**On the biaxial strain in the (11-20) plane at which In5As3P2 (R3m) attains a set in-plane stress**

At which biaxial strain in the (11-20) plane does the in-plane stress of In5As3P2 (R3m) come to -1.19 GPa, within 0.10 GPa? Calculations with GFN1-xTB, run in tblite, are used to answer this. Runs can be performed at the following settings only: -1.5, -0.75, +0.75 and +1.5 %.

A first run at +0.75 % gives 0.64 GPa. So far the result is too high. It is known that more stretching needs more tensile stress. The next setting was therefore -0.75 %, which gave -0.63 GPa. A straight line through the last two runs reaches the target at about -1.41 %. The nearest available setting, -1.5 %, gives -1.22 GPa. This is within the tolerance of the target, and the search ends.